Which share of Ru replaced by Cu gives ScRu (CsCl type) the wanted lattice parameter c

This search sought the share of Ru replaced by Cu giving ScRu (CsCl type) a lattice parameter c of 5.638 Å, within 0.005 Å. All runs used PBE with GPAW. Runs were possible only at 0, 33.3, 66.7 and 100 %.

A first calculation at 33.3 % returned 5.571 Å.

Since the result was too low and the direction was not yet known, a run at 66.7 % was added. It returned 5.635 Å. This was close enough to 5.638 Å to end the search. In total it took two runs.